# Finding the pressure that gives InBN2 (R3) the wanted lattice parameter a

So here's the problem: for InBN2 (R3), what pressure gives a lattice parameter a of 5.0925 Å, to within 0.0030 Å? We'll work it out with r2SCAN+D3(BJ) calculations in VASP. We can only run the calculation at a fixed set of settings, namely 0, 2.5, 5 and 10 GPa.

Starting at 5 GPa, the result is 5.0783 Å. The value so far is too low. We know that pressure usually shortens the lattice parameters, so the next setting should lie on the side that corrects this. That points to 2.5 GPa, which gives 5.0930 Å. So the answer is 2.5 GPa, where the result is 5.0930 Å. It took two runs to get there. An interpolation between the runs puts an exact 5.0925 Å at roughly 2.59 GPa.